Which of 11 phosphorus-doped crystals has a maximum gap near the Fermi level of 0.70 eV, within 0.06 eV? We answer this by calculating the maximum gap near the Fermi level with GFN1-xTB in tblite 0.8.0, one candidate after the other.

Earlier calculations give the distance to the site's neighbours of each candidate, listed in the table below.

| candidate | crystal structure | defect | mean distance to neighbours (Å) |
|---|---|---|---|
| MoSeS | P6_3mc | P-doped, +1.5% biaxial strain in the (0001) plane, cell of 24 atoms | 2.513 |
| ZrSeS | Imma | P-doped, cell of 24 atoms | 2.564 |
| Si2GeC3 | P3m1 | P-doped, cell of 24 atoms | 1.906 |
| Si4Ge5Sn | Imm2 | P-doped, cell of 30 atoms | 2.405 |
| WMoSe4 | – | P-doped, sheet, cell of 36 atoms | 2.482 |
| W4TeS7 | P3m1 | P-doped, cell of 36 atoms | 2.479 |
| PtSeS | – | P-doped, sheet, cell of 36 atoms | 2.352 |
| SiGe5C6 | P31m | P-doped, cell of 36 atoms | 2.290 |
| Si4SnC5 | I-4 | P-doped, cell of 40 atoms | 2.216 |
| Ge | P4_32_12 | P-doped, cell of 24 atoms | 2.513 |
| W3MoSe4S4 | P-6m2 | P-doped, cell of 36 atoms | 2.497 |

For phosphorus-doped crystals, earlier results suggest that the maximum gap near the Fermi level is mostly smaller when the distance to the site's neighbours is larger. The choice of candidates follows this trend.

Our first calculation, for P-doped SiGe5C6, gives a maximum gap near the Fermi level of 1.67 eV. The target lies below this result, so the search continues with P-doped ZrSeS, which has a larger distance to the site's neighbours of 2.564 Å. It yields 0.26 eV. Drawing a straight line through the last two results, we expect the target near a distance to the site's neighbours of 2.478 Å. The closest remaining candidate is P-doped W4TeS7 at 2.479 Å, which gives 0.33 eV. That is too low, so the next candidate has a smaller distance to the site's neighbours: P-doped PtSeS, with 2.352 Å. It gives 0.71 eV. This crystal therefore meets the target of 0.70 eV, and the search is complete after four runs.